## Selecting from crystals of space group Cm that contain silicon a crystal with a required maximum zone-centre phonon frequency without LO shift

The question in this section is which of 12 crystals of space group Cm that contain silicon has a maximum zone-centre phonon frequency without LO shift of 408 cm⁻¹, to within 10 cm⁻¹. The maximum zone-centre phonon frequency without LO shift was calculated one candidate at a time with PET-MAD-S 1.6 in UPET. Earlier calculations give the mean nearest-neighbour distance for every candidate, as shown in the following table.

<table>
<tr><th>candidate</th><th>mean nearest-neighbour distance (Å)</th></tr>
<tr><td>Si3Ge7</td><td>2.4076</td></tr>
<tr><td>Si8GeC3</td><td>1.9476</td></tr>
<tr><td>Si11Ge</td><td>2.3581</td></tr>
<tr><td>HfSiCN</td><td>1.9822</td></tr>
<tr><td>Si3Ge5C2</td><td>2.1295</td></tr>
<tr><td>Si2Ge2SnC</td><td>2.1352</td></tr>
<tr><td>Si10GeC</td><td>2.2082</td></tr>
<tr><td>Si5GeSn2</td><td>2.4474</td></tr>
<tr><td>Zr2HfTiSi8</td><td>2.5344</td></tr>
<tr><td>SiSnPb</td><td>2.6860</td></tr>
<tr><td>Si5Ge4SnC2</td><td>2.1283</td></tr>
<tr><td>Si9Ge</td><td>2.3587</td></tr>
</table>

The choice of candidates was guided by earlier results for crystals of space group Cm that contain silicon, in which a larger mean nearest-neighbour distance is mostly accompanied by a lower maximum zone-centre phonon frequency without LO shift. The search started with Si2Ge2SnC, giving a maximum zone-centre phonon frequency without LO shift of 714 cm⁻¹. The value is above the target, so the next candidate has a larger mean nearest-neighbour distance. This is Zr2HfTiSi8 (2.5344 Å), which gives 451 cm⁻¹. A linear estimate based on the last two results suggests a mean nearest-neighbour distance of about 2.5997 Å. Of the remaining crystals, SiSnPb (2.6860 Å) lies nearest to this, and its result is 321 cm⁻¹. The closest result obtained was 451 cm⁻¹, for Zr2HfTiSi8. According to the trend in the results and the guiding rule, a mean nearest-neighbour distance between 2.5344 Å and 2.6860 Å would be needed, but no candidate left to try had a value in that range, and so the search was brought to an end at this point.